### Choice of pressure to reach a specified mean nearest-neighbour distance for Cd4HgSe4S (R3m)

For Cd4HgSe4S (R3m), the pressure is sought at which the mean nearest-neighbour distance equals 2.51 Å within 0.01 Å. The search uses Stillinger-Weber as implemented in LAMMPS. It should be borne in mind that the workflow permits runs at 0, 2, 4 and 6 GPa alone.

The first run, at 0 GPa, gives 2.59 Å. It is known that pressure usually brings the atoms closer together. With the present value too high, the search therefore moves to 4 GPa, which returns 2.53 Å. A straight line through the last two runs reaches the target at about 5.3 GPa. The nearest available setting is 6 GPa, which gives 2.51 Å. This is within tolerance of the target, so the search ends here.